## The density of crystals that contain strontium and how to select by it

Using LDA+U calculations in the unnamed code, one crystal at a time, we look among 11 crystals that contain strontium for a density of 5.277 g/cm³, within 0.100 g/cm³.

Before any calculation, the mean atomic mass of all candidates is known. It is listed below.

```
candidate          structure  mean atomic mass (u)
SrHfTiPbO6              Pmmm                    62
SrCaZr2O6             P4/mmm                    41
Sr2SnO4                 Cmce                    51
SrCaNb2O6             P4/mmm                    41
SrTiO3      cubic perovskite                    37
Sr2HfTiO6             P4/mmm                    50
Sr2TiO4               I4/mmm                    41
SrCaTi2O6             P4/mmm                    32
SrCaHf2O6             P4/mmm                    58
SrMgTi2O6              Fm-3m                    30
Sr4TiSnO8               C2/m                    46
```

Among crystals that contain strontium, earlier results show that a higher mean atomic mass mostly goes with a higher density. This trend helps us decide which candidate to try next. We start with SrMgTi2O6, for which the calculation gives 4.507 g/cm³. The value lies below the target, so the next candidate should have a higher mean atomic mass. We take SrTiO3, with 37 u, and obtain 5.278 g/cm³. This is the crystal we were looking for, and it took two runs to find it.